Task: find the strain along [001] under uniaxial stress that gives Rh (fcc) a volume per atom of 13.23 Å³, within 0.01 Å³. The answer comes from LDA calculations done in Quantum ESPRESSO. A run can be set up at -3, -2, -1 and 0 %, but not at any other setting.

A first run at 0 % gives 13.27 Å³. So far the result is too high. It is known that stretching a crystal usually gives it more volume. This points to −1 % as the next setting, which gives 13.23 Å³. This result is close enough to the target, so no further run is needed.